# Finding a crystal with a given density among crystals that contain selenium

We seek a crystal among 11 crystals that contain selenium with a density of 6.007 g/cm³, within 0.100 g/cm³. The density is computed for one candidate at a time. The calculations use SCAN+rVV10 in VASP. The table below lists the known mean atomic mass of each candidate.

| candidate | mean atomic mass (u) |
|---|---|
| MgCu2SiSe3S (Cm) | 56 |
| CdGeSe2 (P4/mmm) | 86 |
| InAg2BSe4 (I-4) | 82 |
| GeSe (P3m1) | 76 |
| ScInSeS (R3m) | 68 |
| Bi2Se3 (R3m) | 131 |
| HfTeSe (C2/m) | 128 |
| HfSe2 (R-3m) | 112 |
| CdSnSe2 (P4/mmm) | 97 |
| In2TeSe (Fmmm) | 109 |
| PbSe2 (Pbcn) | 122 |

For crystals that contain selenium, mean atomic masses and densities mostly rise together in earlier results. So a higher mean atomic mass points to a higher density. The choice follows this rule.

1. First candidate: GeSe, with a density of 4.774 g/cm³.
2. The value falls short of the target. We pick a higher mean atomic mass. In2TeSe has 109 u and yields 6.025 g/cm³.

This crystal fits. The search is complete after two runs.